The aim here is to find the strain along [001] under uniaxial stress that gives V2ZnO6 (C2/m) a uniaxial stress of -1.0 GPa, within 0.2 GPa. I ran the calculations with PBEsol in GPAW. Runs can be done at -2, -1, +1 and +2 % and at no other setting.

I began with a run at -2 % and got -2.2 GPa. The current value is too low. More stretching needs more tensile stress, so I chose -1 % as the next setting. It gave -1.0 GPa. Since this lies within the tolerance, no further runs were needed. The search took two runs in total.